Locating the thickness of a film with (10-10) faces at which Nb2AlC (P6_3/mmc) reaches a target work function

This section determines the thickness of a film with (10-10) faces that gives Nb2AlC (P6_3/mmc) a work function of 3.990 eV, within 0.010 eV, from PBE calculations in the unnamed code. The available settings are limited to 5.4, 8.1, 10.8 and 13.5 Å.

The first run, at 5.4 Å, gives 4.284 eV. Since the first run starts from the edge of the range and gives too high a value, the search can only move one way. The run with 8.1 Å follows and gives 4.136 eV.

A further step in the same direction, to 10.8 Å, gives 4.019 eV. The value moves toward the target but does not reach it. We go further, to 13.5 Å, and obtain 3.993 eV. This value is within the tolerance, which ends the search.